Among 14 crystals of space group R3c, we seek a shear modulus of 59.68 GPa, within 3.00 GPa. Each trial is one MACE-MPA-0 calculation in MACE.

From earlier calculations, the candidates have the following values of formation energy.

```
candidate	formation energy (eV/atom)
YGaO3	-2.80
AlInO3	-2.39
LiTaO3	-2.88
AlInC3N6	-0.28
DyGaO3	-2.83
CdSnO3	-1.56
ScTiO3	-3.31
NaBiO3	-1.25
ScInC3N6	-0.43
TiInO3	-2.32
MgTiO3	-3.09
CuSiO3	-1.71
ZnSiS3	-0.38
ScAlO3	-3.39
```

Guide: in earlier results for crystals of space group R3c, the shear modulus is mostly lower where the formation energy is higher. Candidate 1 is TiInO3, which gives 50.51 GPa. This is too low, so a crystal with a lower formation energy comes next: YGaO3, with a formation energy of -2.80 eV/atom. It gives 61.40 GPa. So YGaO3 is the crystal sought: 61.40 GPa, found after two runs.